### Finding the share of As replaced by P that gives Ga3In3SbAs5 (Pm) a desired lattice parameter b

To find out which share of As replaced by P gives Ga3In3SbAs5 (Pm) a lattice parameter b of 4.2412 Å, within 0.0070 Å, we carry out a series of PET-OMat-S calculations in UPET 0.3.1. Calculations are available only at the following settings: 0, 20, 60, 80 and 100 %.

At 0 %, the first run gives 4.2764 Å. Starting at the limit of the range, the first run gave too high a value. The remaining settings all lie on one side of it. Of these, 60 % comes next. Its run gives 4.1970 Å. Drawing a straight line through the two most recent results, the target lies at roughly 27 %. At the nearest setting, 20 %, the result is 4.2425 Å. Since this agrees with 4.2412 Å within the tolerance, the search is complete after three runs.